### Determination of the biaxial strain in the (001) plane at which AlGa4As5 (I-4) reaches a specified volume per atom

This entry records the search for the biaxial strain in the (001) plane at which the volume per atom of AlGa4As5 (I-4) reaches 22.969 Å³, within 0.030 Å³. Each run is a GFN1-xTB calculation performed in tblite. Calculations are available only at the following settings: -2.4, -1.6, -0.8 and 0 %.

At 0 %, the initial calculation yields 23.550 Å³.

So far the result is too high. It is known that stretching a crystal usually gives it more volume. The search therefore moves to -1.6 %, which yields 23.168 Å³.

The straight line defined by the last two runs meets the target at approximately -2.43 %. The next run is therefore made at -2.4 %, the nearest available setting, giving 22.973 Å³.

This lies within the tolerance around the target of 22.969 Å³, and the search ends after three runs.